Using PBE in the unnamed plane-wave code, I calculate the density of states near the Fermi level of 15 films that contain niobium one at a time until one gives 0.65 states/eV per atom within 0.02 states/eV per atom.

For each candidate, the mean nearest-neighbour distance is available from earlier calculations:

| candidate | crystal structure | film | mean nearest-neighbour distance (Å) |
|---|---|---|---|
| NbMo(010) | Cmmm | 6.9 Å | 2.7378 |
| TaNbRu2(110) | P4/mmm | 8.7 Å | 2.6518 |
| TaNb3AsP3(010) | Cm | 6.7 Å | 2.4719 |
| ScNb2VB4(010) | Amm2 | 5.0 Å | 2.0348 |
| TiNbGe4(010) | Amm2 | 5.6 Å | 2.6235 |
| NbWMo2(010) | Cmm2 | 6.8 Å | 2.7156 |
| TiNb3O8(010) | Cmmm | 10.4 Å | 1.9585 |
| ZrHfNbN3(11-20) | P3m1 | 6.4 Å | 2.1285 |
| Hf3NbC4(11-20) | R-3m | 8.1 Å | 2.2055 |
| TaNbN(100) | P4/nmm | 6.3 Å | 2.1158 |
| TaNbAsP(100) | Imm2 | 6.7 Å | 2.4937 |
| TaNbCN(11-20) | R3m | 9.5 Å | 2.1065 |
| ZrNbN2(11-20) | P-6m2 | 9.2 Å | 2.1489 |
| TiNbAlC(11-20) | P6_3mc | 6.2 Å | 2.2245 |
| Nb2W3(010) | Fmmm | 6.8 Å | 2.7486 |

My choice was guided by earlier results for films that contain niobium. In these, a larger mean nearest-neighbour distance mostly comes with a higher density of states near the Fermi level.

The first candidate is TaNb3AsP3(010), with a density of states near the Fermi level of 0.61 states/eV per atom. That is too low, so I take a crystal with a larger mean nearest-neighbour distance next: TiNbGe4(010), with 2.6235 Å. It gives 0.80 states/eV per atom. A linear estimate gives a mean nearest-neighbour distance of about 2.5038 Å. The nearest remaining candidate is TaNbAsP(100) with 2.4937 Å, and its result is 0.65 states/eV per atom. With this result, the search is complete. This is the crystal I was after.